We screen 12 crystals of two elements for a volume per atom of 6.66 Å³, with a tolerance of 0.70 Å³. Each calculation uses BLYP+D3(BJ) in VASP and treats a single candidate. Each candidate is listed with its known mean atomic mass.

```json
[
  {"candidate": "TiH2", "structure": "I4/mmm", "mean atomic mass (u)": 16.63},
  {"candidate": "NbAs", "structure": "I4_1md", "mean atomic mass (u)": 83.91},
  {"candidate": "TaTe", "structure": "CsCl type", "mean atomic mass (u)": 154.27},
  {"candidate": "HfH3", "structure": "Cu3Au type", "mean atomic mass (u)": 45.38},
  {"candidate": "MoTe2", "structure": "P6_3/mmc", "mean atomic mass (u)": 117.05},
  {"candidate": "HfO2", "structure": "P2_1/c", "mean atomic mass (u)": 70.16},
  {"candidate": "CoPd3", "structure": "Cu3Au type", "mean atomic mass (u)": 94.55},
  {"candidate": "CuO", "structure": "wurtzite", "mean atomic mass (u)": 39.77},
  {"candidate": "LuH2", "structure": "fluorite", "mean atomic mass (u)": 59.00},
  {"candidate": "GaP", "structure": "zinc blende", "mean atomic mass (u)": 50.35},
  {"candidate": "GaN", "structure": "WC type", "mean atomic mass (u)": 41.87},
  {"candidate": "PbS", "structure": "R3m", "mean atomic mass (u)": 119.63}
]
```

Previous results on crystals of two elements indicate that the volume per atom is mostly larger where the mean atomic mass is higher. The search relies on this trend. We compute GaN first and obtain 10.23 Å³. The result is too high. We therefore pick a crystal with a lower mean atomic mass: TiH2, at 16.63 u. It gives 6.73 Å³. It matches 6.66 Å³ within the tolerance. The search ends after two runs.